For Cs4TiSnCl12 (P4/mmm), which pressure gives a lattice parameter a of 7.17 Å, within 0.01 Å? We answer this with calculations in VASP 6.6.1, using PBEsol. The choice of settings is limited to 0, 0.5, 1 and 2 GPa, and no further values can be calculated.

The first run, at 0 GPa, gives 7.26 Å. The current value is too high. It is known that pressure usually shortens the lattice parameters, so the appropriate next step is 1 GPa, for which the value is 7.10 Å.

From the last two runs, a linear estimate places the target near 0.56 GPa. The run at 0.5 GPa, the nearest available, yields 7.17 Å. The value lies inside the tolerance, so the search finishes with three runs.